Finding a target elastic constant C11 among crystals of space group P-6m2

The goal is to find, among 10 crystals of space group P-6m2, one with an elastic constant C11 of 158.98 GPa ± 20.00 GPa. Each candidate is calculated with MACE-MPA-0 in MACE.

The volume per atom of each candidate is known from earlier calculations:

```
candidate  volume per atom (Å³)
La2CuP2Se                  30.9
InNi3Bi                    16.8
Na6SiSe                    26.6
NbCrC2                     10.0
TaMoC2                     11.0
VWN2                        9.3
Zr2HfNbN4                  11.6
Sc2ZnSnO6                  12.5
Ti4ZnPbC2                  14.8
Zr3Mn3Sn2                  19.5
```

In earlier results for crystals of space group P-6m2, the elastic constant C11 is mostly lower where the volume per atom is larger. The search relies on this within these crystals. The first candidate is Zr3Mn3Sn2, with an elastic constant C11 of 88.79 GPa. That is too low, so a crystal with a smaller volume per atom comes next: InNi3Bi, with a volume per atom of 16.8 Å³. It gives 152.31 GPa. The search therefore ends here, with this crystal as the one sought.